The aim is to find the shear strain between [11-20] and [1-100] that brings the mean nearest-neighbour distance of Li (hcp) to 2.992 Å, within 0.002 Å. This is done by a sequence of calculations with PET-OMat-S in UPET 0.3.1. The settings open to calculation are restricted to 0, +1.8, +3.6 and +5.4 %.

The starting point is 0 %, for which 3.041 Å is found. A value that is too high was obtained in the first run, which used the end point of the range of settings. The remaining settings all lie on one side of it, and +1.8 % is taken next. It gives 3.029 Å. The direction of the last step was correct, but its size was too small. At +3.6 %, further along, 3.010 Å is obtained. From a straight line through the two most recent results, the target is expected at about +5.3 %. At +5.4 %, the closest setting available, 2.993 Å is obtained. The deviation from the target of 2.992 Å is within the tolerance, so the search stops here, after four runs in all.